Among 11 crystals of four elements, we seek one with a maximum zone-centre phonon frequency without LO shift of 375.65 cm⁻¹ to within 20.00 cm⁻¹, calculating the maximum zone-centre phonon frequency without LO shift with SevenNet-l3i5 in SevenNet 0.13.0 for one candidate at a time.

The candidates are listed below together with their volume per atom, as obtained in earlier calculations.

```
candidate            volume per atom (Å³)
NaLaZr2O6 (P4/mmm)                 14.376
TiTa2NbCo8 (P3m1)                  12.579
Sr3Zr2NbO9 (P4/mmm)                14.457
CoCuAu2Sn4 (P2/m)                  20.675
Zr3Al3PdIr2 (P-62m)                17.637
Zn4CdGeO6 (Cm)                     13.708
Al3CoNiPt (Amm2)                   12.900
Hf2TiC2N (P-3m1)                   11.627
In2Pt10SeC (Pmmm)                  16.177
TiAl5CoW (P4/mmm)                  14.638
MgSn2TeO6 (Fm-3m)                  12.819
```

Previous results for crystals of four elements reveal an inverse correlation: those with a larger volume per atom mostly exhibit a lower maximum zone-centre phonon frequency without LO shift. This informs the order of evaluation.

The search starts with Zr3Al3PdIr2, yielding 309.40 cm⁻¹.

With the value too low, a smaller volume per atom is sought, and In2Pt10SeC (16.177 Å³) is selected. It returns 264.55 cm⁻¹.

The calculation for In2Pt10SeC runs against the rule of thumb, moving away from the target, so the volume per atom cannot be the only guide. We continue with the remaining candidates. With the value too low, a smaller volume per atom is sought, and TiAl5CoW (14.638 Å³) is selected. It returns 383.36 cm⁻¹.

Agreement with 375.65 cm⁻¹ is achieved within the tolerance, identifying this crystal as the one sought.